Target: a transverse strain of 0.399 % ± 0.080 % for TiNbAl2Co4 (Pmm2). Runs with PBEsol in VASP 6.6.1 vary the strain along [001] under uniaxial stress until the target is met. Runs are possible only at -2, -1, +1 and +2 %.

The first run, at +1 %, gives -0.386 %. With the value too low, the search turns to -2 %, because a crystal that is stretched in one direction usually shrinks across it. The run gives 0.827 %.

A linear estimate places the target at about -0.9 %. Since -1 % is the nearest available setting, the next run uses it and gives 0.410 %. This meets the target of 0.399 % within the tolerance, and the search stops.

This table collects the runs described above and keeps their original order.

| strain (%) | transverse strain (%) |
|---|---|
| 1 | -0.386 |
| -2 | 0.827 |
| -1 | 0.410 |